The aim was to find which of 8 crystals of space group P3m1 that contain tellurium had a lattice parameter a of 4.2546 Å, within 0.0300 Å. The lattice parameter a was calculated with r2SCAN+D4 in VASP, one candidate at a time. The mean atomic mass was already known for every candidate, as listed below.

| candidate | mean atomic mass (u) |
|---|---|
| MgZn3Te4 | 91 |
| Mg4Te3Se | 70 |
| In4TeSeS2 | 91 |
| Ga4TeSeS2 | 69 |
| Al4TeSeS2 | 47 |
| Zn4Te3Se | 90 |
| GaIn3Te4 | 116 |
| MgHgTe2 | 120 |

In earlier results for crystals of space group P3m1 that contain tellurium, those with a higher mean atomic mass had mostly shown a larger lattice parameter a. The candidates were selected on this basis. The search started with Ga4TeSeS2, for which the result was 3.7523 Å. The value lay below the target. GaIn3Te4, with a higher mean atomic mass of 116 u, was calculated next and gave 4.2579 Å. With this result, the crystal that had been sought was found after two runs.